## Looking through films that contain tellurium for a given ionisation energy

This entry searches 13 films that contain tellurium for one with an ionisation energy of 5.918 eV, allowing 0.050 eV. I calculate candidates in turn with PBEsol, using VASP 6.6.1.

Below, the candidates are listed with their mean nearest-neighbour distance, taken from earlier calculations.

<table>
<tr><th>candidate</th><th>crystal structure</th><th>film</th><th>mean nearest-neighbour distance (Å)</th></tr>
<tr><td>Na3PTeS3(001)</td><td>–</td><td>14 Å, Te at the surface</td><td>2.396</td></tr>
<tr><td>MgCd3Te2S2(11-20)</td><td>R3m</td><td>6.5 Å</td><td>2.563</td></tr>
<tr><td>Te3Se2O10(001)</td><td>–</td><td>9 Å, Se at the surface</td><td>1.801</td></tr>
<tr><td>Hg2TeSe(110)</td><td>Pmc2_1</td><td>11.6 Å</td><td>2.661</td></tr>
<tr><td>Zn5TeSeS3(100)</td><td>Imm2</td><td>7.9 Å</td><td>2.333</td></tr>
<tr><td>Te8S(100)</td><td>C2</td><td>3.7 Å</td><td>2.674</td></tr>
<tr><td>HgPbTeS(11-20)</td><td>R3m</td><td>9.6 Å</td><td>2.650</td></tr>
<tr><td>Cd2TeSe(100)</td><td>P4/nmm</td><td>8.3 Å</td><td>2.629</td></tr>
<tr><td>GeTe(11-20)</td><td>R3m</td><td>4.2 Å</td><td>2.761</td></tr>
<tr><td>LaAlTe3(100)</td><td>I-4m2</td><td>8.8 Å</td><td>2.740</td></tr>
<tr><td>TeO2(001)</td><td>P4_32_12</td><td>5.6 Å</td><td>1.907</td></tr>
<tr><td>MgCd2Te2Se(11-20)</td><td>P3m1</td><td>4.5 Å</td><td>2.635</td></tr>
<tr><td>Zn2Te3O8(001)</td><td>C2/c</td><td>11.5 Å</td><td>1.914</td></tr>
</table>

The choice is guided by earlier results for films that contain tellurium. In these, crystals with a larger mean nearest-neighbour distance mostly have a lower ionisation energy.

First candidate: GeTe(11-20), with an ionisation energy of 4.465 eV. The value falls short, so I move to Te3Se2O10(001), where the mean nearest-neighbour distance is smaller (1.801 Å). It gives 6.128 eV. The last two results, on a straight line, call for a mean nearest-neighbour distance near 1.922 Å. Zn2Te3O8(001) comes closest with 1.914 Å and gives 5.846 eV. A linear estimate from the last two results gives a mean nearest-neighbour distance of about 1.885 Å. The closest remaining candidate is TeO2(001) (1.907 Å). Its result is 5.918 eV. At 5.918 eV, TeO2(001) satisfies the target of 5.918 eV. In total, four runs were made.